We have 11 crystals that contain sodium and want the one whose density is 2.684 g/cm³, give or take 0.100 g/cm³. Using PET-OMAD-S in UPET, we compute the density candidate by candidate. The mean atomic mass is already known for every candidate, as listed below.

```
candidate      structure  mean atomic mass (u)
NaLaS2          I4_1/amd                    57
Na4Mg3ZnAs4        I-42m                    44
NaReO4            I4_1/a                    46
Na2SO4              Fddd                    20
Na6CdCl8           Fm-3m                    36
Na2InPb            F-43m                    92
NaLiCo2O4           Pmm2                    26
NaLiSc2Te4        P4/mmm                    79
NaLaTi2O6         P4/mmm                    35
NaZnSb            P4/nmm                    70
K4Na4SiGe3As8         C2                    55
```

The choice is guided by earlier results for crystals that contain sodium, in which those with a higher mean atomic mass mostly have a higher density. The first candidate, K4Na4SiGe3As8, comes out at 3.296 g/cm³. That is too high, so next we take a crystal with a lower mean atomic mass: Na4Mg3ZnAs4, whose mean atomic mass is 44 u. It gives 3.325 g/cm³. Na4Mg3ZnAs4 does not follow the rule of thumb, as its result lies further from the target. So the mean atomic mass alone does not settle it, and we continue. Since the result is above the target, we pick NaLaTi2O6, with a lower mean atomic mass of 35 u. Result: 5.049 g/cm³. The result for NaLaTi2O6 moved away from the target, against the rule of thumb, so the mean atomic mass is not all that counts. We carry on with the search. Since the result is above the target, we pick Na2SO4, with a lower mean atomic mass of 20 u. Result: 2.640 g/cm³. That is within the tolerance, so the search is over.